Which of these 8 crystals that contain gallium has an effective hole mass of 3.12 mₑ, within 0.10 mₑ? We find out by calculating effective hole mass for one candidate after another with PBE+D3(BJ) in SIESTA. The structures themselves were relaxed beforehand with PBE.

The table below collects the band gap of the candidates, as found in earlier calculations.

```json
[
  {"candidate": "AlGa2B2P5 (R3m)", "band gap (eV)": 0.743},
  {"candidate": "AlGa2InO6 (Cm)", "band gap (eV)": 1.990},
  {"candidate": "Ga7As6P (R3m)", "band gap (eV)": 0.415},
  {"candidate": "GaBP2 (I2_12_12_1)", "band gap (eV)": 0.911},
  {"candidate": "Al3Ga3AsP5 (P1)", "band gap (eV)": 1.535},
  {"candidate": "AlGa2As2P (P3m1)", "band gap (eV)": 0.884},
  {"candidate": "Al2GaInO6 (Cm)", "band gap (eV)": 2.580},
  {"candidate": "Al2Ga3As4P (R3m)", "band gap (eV)": 0.833}
]
```

Here's a helpful pattern: among crystals that contain gallium, the band gap and the effective hole mass tend to rise together. A larger band gap mostly means a larger effective hole mass.

We begin with AlGa2B2P5 and get an effective hole mass of 0.31 mₑ.

Too low. Next is AlGa2InO6, whose band gap is larger at 1.990 eV, and it gives 3.06 mₑ.

This crystal fits, and the search ends after two runs.